Among 10 crystals that contain selenium, the search looks for one with a band gap of 4.13 eV, within 0.10 eV. Each candidate is calculated separately with r2SCAN0 in VASP. Before these calculations, all structures had been relaxed with HSE06+D3.

Already known for every candidate is the mean atomic mass, listed here:

| candidate | structure | mean atomic mass (u) |
|---|---|---|
| Se2C | rutile | 57 |
| BiSbTe2Se | P2/m | 133 |
| Bi3SbTe4Se2 | Pm | 142 |
| Se2C | P4_2/mnm | 57 |
| AlIn3Se4 | Cm | 86 |
| GaSe | R-3m | 74 |
| AlIn3Se4 | P1 | 86 |
| BiSb3Te4Se2 | Pm | 124 |
| Sb2Te2Se | R-3m | 116 |
| Bi2Te2Se | R-3m | 150 |

Earlier results for crystals that contain selenium show that those with a higher mean atomic mass mostly have a smaller band gap. The search uses this to choose the next candidate.

Calculation of AlIn3Se4 (P1) comes first and gives 2.51 eV. The result is too low, so the next candidate has a lower mean atomic mass: Se2C (rutile), with 57 u. It gives 4.16 eV. With this value inside the tolerance, the crystal is the one sought, and the workflow finishes after two runs.